Finding the strain along [010] under uniaxial stress that gives V2Mn2O7 (C2/m) a target mean nearest-neighbour distance

We want to find the strain along [010] under uniaxial stress at which V2Mn2O7 (C2/m) has a mean nearest-neighbour distance of 1.810 Å, to within 0.001 Å, using PBE in GPAW 26.7.0. The calculations can only be carried out at -2.4, -1.2, 0, +1.2 and +2.4 %, so the answer has to come from among these settings.

Starting from +2.4 %, the result is 1.818 Å. Our current value is too high. Physics points the way here: stretching a crystal usually moves its atoms apart. Following that, we moved to +1.2 % and obtained 1.815 Å. The linear estimate from the last two runs is about −0.8 %. The closest setting we can use is −1.2 %, which yields 1.810 Å. With that, the result sits within the tolerance of the target, and the search closes after three runs.